The question is simple to state: what thickness of a film with (11-20) faces gives MgZnCd2S4 (P3m1) an electron affinity of 3.958 eV, to within 0.010 eV? Calculations with PBEsol in VASP 6.6.1 provide the answer. The settings at which I am able to carry out runs are 4, 6, 8 and 10 Å.

I begin at 6 Å, which gives 3.732 eV.
That is too low, and a single run does not tell me which way to go, so I make a second run at 8 Å. It gives 3.919 eV.
The change was in the right direction, though not large enough. A run further on, at 10 Å, yields 3.953 eV.
That meets the tolerance, and the search is complete.